Search among 9 films that contain iron for a surface energy of 2.9 J/m², tolerance 0.1 J/m². Method: PBEsol in Quantum ESPRESSO 7.5, one candidate per run. Mean nearest-neighbour distance for each candidate, known from earlier calculations:

| candidate | crystal structure | film | mean nearest-neighbour distance (Å) |
|---|---|---|---|
| MnFe2Co2(001) | C2/m | 8.9 Å | 2.367 |
| Fe2B(101) | I4/mcm | 6.4 Å | 2.049 |
| MnFeTe2(10-10) | P-3m1 | 14.1 Å | 2.579 |
| MnFe6(100) | C2/m | 4.4 Å | 2.378 |
| FePd(11-20) | R-3m | 4.0 Å | 2.501 |
| FeCoNi(010) | Imm2 | 5.3 Å | 2.435 |
| Fe3Co(010) | Cmmm | 7.9 Å | 2.393 |
| RbFe2As2(101) | I4/mmm | 7.2 Å | 2.523 |
| MnFe2Ni9(0001) | P-3m1 | 18.2 Å | 2.449 |

Earlier results for films that contain iron show that a larger mean nearest-neighbour distance mostly goes with a lower surface energy. This guides the choice.

Start: Fe2B(101), with a surface energy of 3.1 J/m². Too high. Next is a crystal with a larger mean nearest-neighbour distance: MnFe2Co2(001), at 2.367 Å. It gives 2.9 J/m². The target was 2.9 J/m². This crystal meets it, so the search stops.